We have 12 films that contain germanium and want one whose electron affinity is 4.29 eV, plus or minus 0.05 eV. One candidate at a time, we calculate it with PBE in GPAW 26.7.0.

From earlier calculations, we already know the mean nearest-neighbour distance of each candidate:

```
candidate,crystal structure,film,mean nearest-neighbour distance (Å)
CdGeAs2(110),I-42d,8.6 Å,2.4949
CaAl2Ge2(11-20),P-3m1,4.2 Å,2.6372
Si2Ge2SnC(010),Cm,3.7 Å,2.0698
Ge5Te4S(010),Cm,6.2 Å,2.6132
Ge2N2O(110),Imm2,8.8 Å,1.7968
HfGeTe4(110),Cmc2_1,7.7 Å,2.7301
CdGe2Te3(11-20),–,"13 Å, Cd at the surface",2.7936
Ge2SnN4(010),P2_1/m,8.1 Å,1.8636
GeSnSe2(11-20),R3m,8.2 Å,2.6514
Si2GeC(010),Cm,3.4 Å,1.9485
ZnGeN2(100),Pna2_1,13.8 Å,1.8863
GeSe2(110),I-42d,6.4 Å,2.3179
```

For films that contain germanium, the mean nearest-neighbour distance and the electron affinity have mostly moved in opposite directions in earlier results: a larger mean nearest-neighbour distance, a smaller electron affinity. That tells us where to look next.

We start with GeSe2(110), and its electron affinity comes out at 4.42 eV.

The value is above the target, so we move to CdGeAs2(110), with its larger mean nearest-neighbour distance of 2.4949 Å. It gives 4.37 eV.

Fitting a straight line through the last two results gives a mean nearest-neighbour distance near 2.7781 Å. We pick CdGe2Te3(11-20), at 2.7936 Å, the nearest one left, and get 4.21 eV.

The linear estimate says a mean nearest-neighbour distance of about 2.6442 Å. The best match left is CaAl2Ge2(11-20), with 2.6372 Å, and it comes out at 3.60 eV.

The rule of thumb doesn't hold for CaAl2Ge2(11-20): the result got further from the target, so other things matter besides the mean nearest-neighbour distance. Since that's too low, we look for a smaller mean nearest-neighbour distance. For Ge5Te4S(010) the mean nearest-neighbour distance is 2.6132 Å, and the result is 4.27 eV.

So this crystal is the match, and the search ends after five runs.